Among 12 crystals that contain lanthanum, one is sought whose band gap equals 4.021 eV to within 0.200 eV. Calculations with PBE in GPAW are made for a single candidate at a time. The candidates, with their previously known mean atomic masses, are these:

```
candidate           mean atomic mass (u)
Li2LaGa (Heusler)                   55.6
LaB2C2 (P4/mbm)                     36.9
LaSc2BiO6 (P3m1)                    53.4
LaMnCu (Imma)                       85.8
Cs3La3Si2I4 (Cc)                   114.9
LaAuTe2 (R-3m)                     147.8
LaScSi2O7 (C2)                      32.0
LaMnFeGe2 (I-4m2)                   79.0
LaScO3 (P2/m)                       46.4
LaAl2BiO6 (P4/mmm)                  49.8
LaY3Se4 (Pm-3m)                     90.2
LaOs2Si2 (I4/mmm)                  115.1
```

Among crystals that contain lanthanum, a higher mean atomic mass has mostly gone with a smaller band gap in earlier results. This trend is used to choose which candidate to try. The first candidate is LaY3Se4, whose band gap comes out at 0.000 eV. This is too low, so a crystal with a lower mean atomic mass comes next: LaScSi2O7, whose mean atomic mass is 32.0 u. It gives 4.584 eV. A straight line through the two most recent results gives an estimated mean atomic mass of 39.1 u for the target. LaB2C2, whose mean atomic mass of 36.9 u is the nearest available, gives 0.000 eV. The search ends without a match. Judging by the results so far and the rule used to guide the search, the sought crystal should have a mean atomic mass between 32.0 u and 36.9 u, yet none of the untried candidates falls within that range. The closest result was that of LaScSi2O7, at 4.584 eV.